# Searching crystals of three elements for a target effective hole mass

We searched 15 crystals of three elements for an effective hole mass of 1.31 mₑ (tolerance 0.07 mₑ), calculating one candidate after another with PBE in Quantum ESPRESSO 7.5.

The minimum direct gap of each candidate is already known from earlier calculations:

<table>
<tr><th>candidate</th><th>structure</th><th>minimum direct gap (eV)</th></tr>
<tr><td>SiGeO4</td><td>I4_1md</td><td>2.7</td></tr>
<tr><td>Na3Ag2F5</td><td>Immm</td><td>1.4</td></tr>
<tr><td>Al2AsP</td><td>P-4m2</td><td>1.5</td></tr>
<tr><td>LiZnAs</td><td>half-Heusler</td><td>0.5</td></tr>
<tr><td>HfSnO4</td><td>P-4m2</td><td>1.9</td></tr>
<tr><td>Zn7HgS8</td><td>P3m1</td><td>1.5</td></tr>
<tr><td>LiGaO2</td><td>P4/mmm</td><td>0.9</td></tr>
<tr><td>LaInO3</td><td>Pnma</td><td>2.7</td></tr>
<tr><td>GaB3P4</td><td>P-43m</td><td>0.4</td></tr>
<tr><td>InHO2</td><td>Pmn2_1</td><td>1.8</td></tr>
<tr><td>HfTi3O8</td><td>Pmmm</td><td>1.9</td></tr>
<tr><td>YGa5N6</td><td>P3m1</td><td>1.5</td></tr>
<tr><td>Ca3In2N4</td><td>C2/c</td><td>0.8</td></tr>
<tr><td>CsRbH2</td><td>P4/mmm</td><td>2.2</td></tr>
<tr><td>Y2SO2</td><td>P-3m1</td><td>3.4</td></tr>
</table>

Earlier results for crystals of three elements suggest that the effective hole mass is mostly larger where the minimum direct gap is larger, and the search uses this as a guide.

The first candidate is Na3Ag2F5, with an effective hole mass of 1.96 mₑ. That is too high, so next is a crystal with a smaller minimum direct gap: LiZnAs, at 0.5 eV. It gives 0.10 mₑ. The last two results, taken on a straight line, point to a minimum direct gap near 1.1 eV. Next is LiGaO2, closest at 0.9 eV. It gives 1.27 mₑ. So this is the one, and the search is complete after three runs.